This memo describes a search for the pressure at which CuI (zinc blende) has an elastic constant C12 of 54.27 GPa, within 0.50 GPa. Each run is a calculation with LDA in VASP 6.6.1. Only the settings 0, 0.5, 1 and 2 GPa can be used for the calculations.

Starting at 0 GPa, the calculation gives 49.25 GPa. The starting setting sat at the edge of what is available, and the value it produced is too low. That leaves only settings on one side. Running 1 GPa next gives 54.16 GPa. That is within the accepted range of the target, so the search finishes here.